From a pool of 10 crystals that contain zinc, one candidate at a time is calculated with AM05 in SIESTA 5.4.2, with the goal of finding a band gap of 1.26 eV to within 0.10 eV. The geometries used here were obtained from earlier relaxations with r2SCAN.

The candidates and their known values of the mean atomic mass are given in the following table.

\begin{tabular}{lrr}
\hline
candidate & structure & mean atomic mass (u) \\
\hline
MnZn4Se5 & R3m & 71.13 \\
ZnCu6Bi & Pmm2 & 81.95 \\
ZnPdO2 & R-3m & 50.95 \\
ZnCd4HgTe3Se3 & Cm & 111.28 \\
Ba2ZnGe2O7 & P-42\_1m & 49.77 \\
Zn3Al2SnO8 & Cm & 35.49 \\
ZnGeP2 & I-42d & 49.99 \\
ZnSiAsP & Cc & 49.84 \\
ZnCd2Hg3Te3Se3 & Cm & 125.97 \\
Sc3ZnGaCdO8 & R3m & 36.46 \\
\hline
\end{tabular}

Among crystals that contain zinc, previous calculations show that a higher mean atomic mass generally accompanies a smaller band gap. The selection is informed by this correlation. The initial calculation, for ZnCu6Bi, returns a band gap of 0.00 eV. With the value too low, a lower mean atomic mass is sought, and Ba2ZnGe2O7 (49.77 u) is selected. It returns 3.39 eV. A linear estimate based on the two latest results gives a mean atomic mass of about 69.99 u. The closest remaining crystal, MnZn4Se5 (71.13 u), yields 0.42 eV. As this falls short of the target, a crystal with a lower mean atomic mass is chosen next: ZnSiAsP, with 49.84 u, which gives 1.17 eV. The result agrees with 1.26 eV within the tolerance, so this crystal is the one sought.